Finding the biaxial strain in the (001) plane that gave YSc7N8 (P2/m) a set density

The question was at which biaxial strain in the (001) plane the density of YSc7N8 (P2/m) came to 4.75 g/cm³, within 0.02 g/cm³. This was answered by PET-OMat-S calculations in UPET. We could run the calculations at -4.5, -3, -1.5 and 0 %, and at no other settings.

Run 1 was made at -1.5 % and gave 4.59 g/cm³. Result too low. Because stretching a crystal usually lowers its density, the search moved to -3 %, which returned 4.70 g/cm³.

Still short of the target after a step in the right direction, so the setting was moved on to -4.5 %. Result: 4.82 g/cm³. Neither -4.5 % nor -3 % gave a result within the tolerance, although the target of 4.75 g/cm³ fell between them and no setting lay between the two. The nearest result was 4.70 g/cm³, from -3 %. Interpolating linearly between them gave an estimate of about -3.6 %.